**Pressure as a control on the elastic constant C13 of TiAl3 (I4/mmm)**

My aim in this section is to find the pressure at which TiAl3 (I4/mmm) attains an elastic constant C13 of 56.4 GPa, to within 1.0 GPa. The calculations were done with PET-OMAD-S, using UPET. Calculations are available only at the following settings: 0, 1.5, 3 and 6 GPa.

The first run, at 0 GPa, gives 42.5 GPa. I began at one end of the range of settings, and the result there was too low. All remaining candidates lie on the opposite side, so the second run uses 3 GPa. It gives 53.1 GPa. I continued in the same direction, to 6 GPa, since the previous step had not gone far enough. The result there is 59.0 GPa. No setting meets the tolerance. The target of 56.4 GPa lies between the results for 3 GPa and 6 GPa, two neighbouring settings, but neither comes close enough. The nearer of the two is 6 GPa, with 59.0 GPa, and a straight line between the two results reaches the target at about 4.7 GPa.